### Search over biaxial strain in its plane for a specified film height of GaTe (single layer)

The task is to find the biaxial strain in its plane at which the film height of GaTe (single layer) reaches 4.991 Å, to within 0.010 Å. Calculations with PBE+D4 in CP2K are used to answer it. Calculations can only be run at the following settings: 0, +1.5, +3 and +6 %.

A first calculation at 0 % yields 5.041 Å.
Because the first setting was at the edge of the range and its value was too high, the remaining settings all lie in one direction. +1.5 % follows and returns 4.987 Å.
The value falls within tolerance, which concludes the search after two runs.